Sought: a crystal, out of 10 crystals with the rock-salt structure, whose minimum direct gap is within 0.100 eV of 3.745 eV. Method: HSE06@PBE. Program: GPAW. One candidate per run. All structures had been relaxed with r2SCAN before these calculations. Known mean atomic mass of the candidates:

```
candidate	mean atomic mass (u)
AlN	20.5
RbI	106.2
BaSe	108.2
MgO	20.2
NaI	74.9
InCl	75.1
KBr	59.5
ZnO	40.7
BaS	84.7
AgI	117.4
```

Among crystals with the rock-salt structure, a higher mean atomic mass mostly goes with a smaller minimum direct gap, according to earlier results. The choice of the next candidate follows this trend.

1. The search begins with AlN, for which the calculated minimum direct gap is 7.249 eV.
2. Above target, so the next choice is BaS, with a higher mean atomic mass of 84.7 u. It yields 3.276 eV.
3. Linear estimate from the last two points: target at a mean atomic mass of about 77.1 u. Closest remaining candidate: InCl, at 75.1 u. Result: 1.973 eV.
4. The result for InCl moved away from the target, against the rule of thumb. The mean atomic mass is therefore not all that counts. The search continues. Since the result falls short of the target, the search turns to ZnO, whose mean atomic mass is lower, at 40.7 u. Its result is 3.772 eV.

This crystal satisfies the tolerance for the target value 3.745 eV, which ends the search after four runs.